# Search among crystals with the rock-salt structure for a crystal with a set band gap

The question addressed is which of 9 crystals with the rock-salt structure has a band gap of 5.683 eV, within 0.200 eV. The band gap is calculated one candidate at a time with r2SCAN+SOC in VASP.

Known values of the mean atomic mass are available for every candidate, as listed here.

<table>
<tr><th>candidate</th><th>mean atomic mass (u)</th></tr>
<tr><td>TiN</td><td>31</td></tr>
<tr><td>LiBr</td><td>43</td></tr>
<tr><td>SnS</td><td>75</td></tr>
<tr><td>YSb</td><td>105</td></tr>
<tr><td>NaBr</td><td>51</td></tr>
<tr><td>YSe</td><td>84</td></tr>
<tr><td>YBi</td><td>149</td></tr>
<tr><td>AlN</td><td>20</td></tr>
<tr><td>SnSe</td><td>99</td></tr>
</table>

In choosing candidates, use is made of earlier results for crystals with the rock-salt structure, in which a smaller band gap was mostly found where the mean atomic mass was higher.

1. A first calculation was made for SnSe, giving 0.190 eV.
2. Since the result was too low, AlN was chosen next for its lower mean atomic mass of 20 u. A value of 5.542 eV was obtained.

With this result, the crystal sought is identified, and the search is stopped.